**Screening crystals that contain carbon for a given density**

To find a density of 2.745 g/cm³, within 0.300 g/cm³, among 14 crystals that contain carbon, I ran PBE calculations in the unnamed plane-wave code for one candidate after another. Below, the candidates are listed with their mean atomic mass, known in advance.

| candidate | structure | mean atomic mass (u) |
|---|---|---|
| TaMoCN | P3m1 | 76 |
| NbVCN | Pmm2 | 42 |
| TiC | rock salt | 30 |
| HfTaMoC3 | P3m1 | 82 |
| Ta2VSi3C6 | P3m1 | 47 |
| SnC | wurtzite | 65 |
| GeSnC6 | P-42m | 33 |
| WSiC2 | P-4m2 | 59 |
| TaNbC | Pm | 95 |
| Si10GeC | Cm | 30 |
| Si3C2 | Imm2 | 22 |
| Cd2AgCCl | Imma | 76 |
| Si3Ge4SnPbC | Cm | 71 |
| ZrNbCN | P3m1 | 53 |

The choice of the next candidate is guided by earlier results for crystals that contain carbon, in which a higher mean atomic mass mostly coincided with a higher density.

The calculation for ZrNbCN, the first candidate, gives 7.448 g/cm³. That is too high, so the next candidate should have a lower mean atomic mass: TiC, at 30 u. It gave 4.889 g/cm³. Since the result is above the target, I chose a crystal with a lower mean atomic mass, namely Si3C2 (22 u), which gave 2.991 g/cm³. This is the crystal in question, and the search ends after three runs.